### Searching crystals of the NiAs type for a target elastic constant C11

The question here is which of 12 crystals of the NiAs type has an elastic constant C11 of 554.53 GPa, within 4.00 GPa, with the elastic constant C11 calculated for one candidate at a time at the PBEsol level in VASP. Earlier calculations provide the mean nearest-neighbour distance for every candidate, as summarised below.

```
candidate  mean nearest-neighbour distance (Å)
VP                                       2.370
PtSn                                     2.731
HfN                                      2.248
NiSe                                     2.464
NbP                                      2.515
RhBi                                     2.761
ZrSe                                     2.726
NbAs                                     2.629
MnSe                                     2.607
PtBi                                     2.805
CoBi                                     2.636
CdO                                      2.369
```

Earlier results for crystals of the NiAs type point to a common trend: where the mean nearest-neighbour distance is larger, the elastic constant C11 is mostly lower. This relation guided the choice of candidates.

1. The first calculation, for CoBi, returns 185.49 GPa.
2. Since the target is undershot, the next candidate is CdO, whose mean nearest-neighbour distance is smaller at 2.369 Å, and it returns 190.43 GPa.
3. The value lies below the target, which points to a candidate whose mean nearest-neighbour distance is smaller. For HfN, with 2.248 Å, the result is 556.54 GPa.

The crystal thus satisfies the requirement, and the search concluded after three runs.